This part of the data set asks at which thickness of a film with (110) faces the band gap of SiSe2 (I-42d) reaches 1.805 eV, within 0.002 eV. The answer comes from calculations with PBE+D3 in PySCF 2.15.1. The geometries were not relaxed with the method used for the values here, but with PBE. Within this data set, results can only be looked up at 6, 8, 10 and 12.1 Å.

A first run is made at 12.1 Å. It gives 1.919 eV. The search started at one end of the available settings. That first value is too high, so the remaining candidates all lie on one side, and 8 Å comes next. Its result is 1.804 eV. This meets the target of 1.805 eV within the tolerance. The search took two runs in total.